# Which of the crystals of space group Pmm2 has the wanted formation energy

Which of 16 crystals of space group Pmm2 has a formation energy of −1.06 eV/atom, within 0.09 eV/atom? The formation energy is calculated for one candidate at a time, with LDA in SIESTA 5.4.2.

Earlier calculations report the mean nearest-neighbour distance for all candidates. The values are collected in the following table.

| candidate | mean nearest-neighbour distance (Å) |
|---|---|
| CaMgAsI | 2.699 |
| BeCd2HgSe4 | 2.421 |
| TaW2SnS8 | 2.437 |
| MnFePdPt | 2.629 |
| ScAlSb2O6 | 1.940 |
| Rh5Re3 | 2.648 |
| VReMo2S8 | 2.357 |
| TaNb3Sb2As2 | 2.656 |
| Ga2In2Sb3As | 2.607 |
| ScNbPb2O6 | 2.050 |
| TiAlCoCu | 2.377 |
| HfTiCuAs3 | 2.595 |
| InPd5 | 2.677 |
| AlIrSb2O6 | 1.966 |
| Cs3Rb3Au2Ge8 | 2.884 |
| ScNbBr2N2 | 2.239 |

We choose candidates using a trend in earlier results for crystals of space group Pmm2. In these, the formation energy is mostly higher when the mean nearest-neighbour distance is larger.

1. First, TaNb3Sb2As2 is calculated. The result is −0.38 eV/atom.
2. This is too high, so the next candidate has a smaller mean nearest-neighbour distance: TaW2SnS8, with 2.437 Å. It gives −0.83 eV/atom.
3. By a linear estimate, the target needs a mean nearest-neighbour distance of about 2.325 Å. Among the remaining crystals, VReMo2S8 is closest at 2.357 Å. Its result is −1.05 eV/atom.

This matches the target of −1.06 eV/atom. The search stops with this crystal.